## Selecting from films that contain cadmium a crystal with a chosen band gap

We now seek, among 10 films that contain cadmium, a crystal with a band gap of 0.9 eV, allowing 0.1 eV. The band gap is obtained with PBEsol in VASP for one candidate after another. Previous calculations provide the mean nearest-neighbour distance for all candidates. They are shown in the table that follows.

| candidate | crystal structure | film | mean nearest-neighbour distance (Å) |
|---|---|---|---|
| Zn2CdO3(010) | Imm2 | 15.0 Å | 1.978 |
| CdAgSb(110) | half-Heusler | 11.6 Å | 2.800 |
| CdO(11-20) | wurtzite | 9.1 Å | 2.150 |
| La2CdPd4Pb(10-10) | P-3m1 | 12.1 Å | 2.786 |
| CdZnS2(11-20) | – | 8 Å, S at the surface | 2.329 |
| Ga4CdAs4S(11-20) | R3m | 4.0 Å | 2.372 |
| La2CdRh2(100) | P4/mbm | 7.6 Å | 2.687 |
| MgCd2Se3(100) | I-4m2 | 10.7 Å | 2.574 |
| MgCd2C3N6(010) | C2/m | 15.5 Å | 1.488 |
| CdAu(11-20) | R-3m | 9.0 Å | 2.788 |

In earlier results for films that contain cadmium, the crystals whose mean nearest-neighbour distance is larger mostly have a band gap that is smaller. This trend guides the choice.

1. Starting with La2CdPd4Pb(10-10), we find a band gap of 0.0 eV.
2. This is too low, so the next candidate should have a smaller mean nearest-neighbour distance: Ga4CdAs4S(11-20), with a mean nearest-neighbour distance of 2.372 Å. It gives 1.7 eV.
3. A straight line through the last two results puts the target at a mean nearest-neighbour distance of about 2.567 Å. Of the remaining candidates, MgCd2Se3(100) comes nearest, at 2.574 Å, and it gives 1.6 eV.
4. To bring the value down, we move to a larger mean nearest-neighbour distance and take La2CdRh2(100), at 2.687 Å. The calculation gives 0.0 eV.

Taken as a whole, the search leads to a plain conclusion. According to both the results and the rule that steered the search, a crystal meeting the target of 0.9 eV would need a mean nearest-neighbour distance between 2.574 Å and 2.687 Å. None of the remaining candidates has a mean nearest-neighbour distance in that range, so no further run followed the four runs already made. Of the crystals computed, MgCd2Se3(100) came closest, with 1.6 eV.